Search among crystals of space group P3m1 that contain nitrogen for a target formation energy

Which of 13 crystals of space group P3m1 that contain nitrogen has a formation energy of -0.826 eV/atom, within 0.040 eV/atom? The formation energy is calculated with r2SCAN in VASP, one candidate at a time. Earlier calculations give the volume per atom for each candidate, as listed below.

```
candidate	volume per atom (Å³)
Ta2NbVC2N2	10.64
Al3In3As2N4	16.79
Ga5BAs2N4	13.49
MgSiN2	10.81
B3PN2	7.74
Y2ScAl3N6	13.51
In8P3N5	18.99
Ga2SbN	18.92
Ga6AsPN4	14.40
InBSbN	17.40
AlInB2N4	9.31
MgSnN2	14.03
ZrCr2MoN4	10.19
```

The choice is guided by earlier results for crystals of space group P3m1 that contain nitrogen: those with a larger volume per atom mostly have a higher formation energy.

First, Ga6AsPN4 is calculated, giving -0.329 eV/atom. Ta2NbVC2N2 follows, as its volume per atom of 10.64 Å³ is smaller and the last result was too high. The result is -0.801 eV/atom. This matches the target of -0.826 eV/atom within the tolerance, and after two runs the crystal sought has been found.